Among 12 films that contain oxygen, I look for one whose ionisation energy is 5.4 eV within 0.1 eV. Each candidate gets its own PBEsol calculation in VASP 6.6.1. Earlier calculations provide the mean nearest-neighbour distance for all candidates, as follows.

```
candidate       crystal structure                    film  mean nearest-neighbour distance (Å)
Zr2N2O(001)                  Pnma                   8.4 Å                               2.0357
Hf2TiO6(010)                    –  8 Å, Ti at the surface                               1.9419
AlAgO2(010)                Pna2_1                   3.4 Å                               1.8171
KBrO4(001)                 I4_1/a                   9.8 Å                               1.8341
Na3PS3O(001)                    –  14 Å, O at the surface                               2.2400
NaSc2AgO4(010)               C2/m                   4.8 Å                               2.0792
Y2HfO5(001)                  Cmcm                   5.4 Å                               2.0607
LuVO4(110)               I4_1/amd                   7.4 Å                               1.7915
ZnSnO3(001)                  C2/m                  15.1 Å                               1.9680
Ca2PbO4(010)                 Pbam                   4.9 Å                               2.1743
Mg2As2O7(110)                C2/m                  10.2 Å                               1.7613
BeO(10-10)               wurtzite                   9.3 Å                               1.5862
```

For films that contain oxygen, earlier results link a larger mean nearest-neighbour distance to a lower value of ionisation energy in most cases. I pick candidates with this in mind.

For KBrO4(001), the first candidate, the ionisation energy comes out as 7.6 eV. Above the target. A crystal with a larger mean nearest-neighbour distance comes next, NaSc2AgO4(010) with 2.0792 Å, giving 3.9 eV. A straight line through the last two results puts the target at a mean nearest-neighbour distance of about 1.9798 Å. Of the candidates left, ZnSnO3(001) comes nearest, with 1.9680 Å, and it gives 7.7 eV. From the last two results, a linear estimate puts the target at a mean nearest-neighbour distance of about 2.0353 Å. Among the remaining crystals, Zr2N2O(001) is closest with 2.0357 Å. It gives 5.4 eV. This is the crystal I was looking for, so the search ends here.